The electron affinity is calculated with PW91 in GPAW for one candidate at a time, until one of 9 films with (001) faces gives 4.144 eV within 0.100 eV. The calculations were based on structures previously relaxed with PBE.

For each candidate, the band gap from previous calculations is shown in the table below.

```
candidate,crystal structure,film,band gap (eV)
Sc2AlN3(001),I4/mmm,13.1 Å,0.2
ZnF2(001),rutile,7.9 Å,3.5
MgO(001),rock salt,17.0 Å,3.6
BaWO4(001),I4_1/a,6.5 Å,4.6
MgHf2O5(001),Cmcm,10.5 Å,3.6
HfO2(001),rutile,8.1 Å,3.2
Ag2CO3(001),P2_1/m,15.0 Å,0.8
Ga2Ge2O7(001),C2/c,13.9 Å,2.7
WSBr(001),F-43m,5.0 Å,0.3
```

For films with (001) faces, earlier calculations indicate that the electron affinity is mostly smaller where the band gap is larger. Candidates are selected with this in mind.

First, MgO(001) is calculated. Its electron affinity is 1.648 eV. The result is too low. Ag2CO3(001), whose band gap is smaller at 0.8 eV, follows and gives 5.355 eV. The result is too high. Ga2Ge2O7(001), whose band gap is larger at 2.7 eV, follows and gives 4.720 eV. This is too high, so a crystal with a larger band gap is taken next: ZnF2(001), with 3.5 eV. It gives 4.236 eV. This crystal is therefore the one that was sought, and the search ends.